Finding a crystal with a target change in volume per atom among silver-doped crystals

We search 14 silver-doped crystals for a change in volume per atom of -1.65 %, within 0.20 %, and calculate the change in volume per atom for one candidate at a time with PBEsol in VASP. From earlier calculations, I already know the distance to the site's neighbours of every candidate:

```
candidate  crystal structure                                                                defect  mean distance to neighbours (Å)
TiSiO4                  P321                                            Ag-doped, cell of 36 atoms                            2.016
Sr2MgSO6               Fm-3m                                            Ag-doped, cell of 40 atoms                            2.191
TiAu4                   I4/m                                            Ag-doped, cell of 30 atoms                            2.860
Ba2ZrNbO6             P4/mmm                                            Ag-doped, cell of 40 atoms                            2.981
Zr2Ir                 I4/mcm                                            Ag-doped, cell of 24 atoms                            2.839
CaIn2O4               spinel                                            Ag-doped, cell of 28 atoms                            2.211
Pt5Rh3                I4/mmm                                            Ag-doped, cell of 32 atoms                            2.749
MnO                     R-3m  Ag-doped, −3.6% biaxial strain in the (0001) plane, cell of 28 atoms                            2.418
MgCd3               P6_3/mmc                                            Ag-doped, cell of 24 atoms                            3.023
ZnCd2HgS4               P3m1                                            Ag-doped, cell of 32 atoms                            2.460
SnPb                    R-3m                                            Ag-doped, cell of 32 atoms                            3.278
HfZnCu2S4                I-4                                            Ag-doped, cell of 32 atoms                            2.475
Al3NiPtRh               Amm2                                            Ag-doped, cell of 24 atoms                            2.666
Al2Pt                 I4/mmm     Ag-doped, +1% biaxial strain in the (001) plane, cell of 24 atoms                            2.638
```

To choose the next candidate, I rely on earlier results for silver-doped crystals: those with a larger distance to the site's neighbours mostly have a smaller change in volume per atom. The first candidate is Ag-doped MnO, and its change in volume per atom is 1.11 %. This is above the target, so we pick a crystal with a larger distance to the site's neighbours next: Ag-doped MgCd3, with a distance to the site's neighbours of 3.023 Å. It gives -1.65 %. This matches -1.65 % within the tolerance, so the search ends here after two runs.